**Setting the in-plane stress of Fe2Ni3Pd3 (Pm) by way of the biaxial strain in the (001) plane**

The question is at what biaxial strain in the (001) plane the in-plane stress of Fe2Ni3Pd3 (Pm) equals 4.971 GPa, give or take 0.600 GPa. Each run is a PBEsol calculation in VASP. Keep in mind that runs are restricted to -1.5, -0.75, +0.75 and +1.5 %.

The search begins at -1.5 %, with a result of -6.084 GPa. The value so far is too low. Since more stretching needs more tensile stress, the next setting to try is -0.75 %. It gives -2.976 GPa.

A linear estimate from the last two points puts the target near +1.17 %. We run the closest available setting, +1.5 %, and get 5.239 GPa. Close enough to the target of 4.971 GPa. The search ends after three runs.